The biaxial strain in its plane needed for a set band gap of ZnPbTe2 (single layer)

For ZnPbTe2 (single layer), find the biaxial strain in its plane that gives a band gap of 1.336 eV, within 0.009 eV. Method revPBE+D3(BJ), program GPAW. The settings are limited to -0.5, 0, +0.5 and +1 %.

Run 1, at 0 %, gives 1.507 eV. The result is too high. To find the direction, a run at +0.5 % follows: 1.423 eV.

A straight line through the last two results points to about +1.02 %. +1 % is the nearest setting and gives 1.334 eV. This lies within tolerance. No further runs are needed.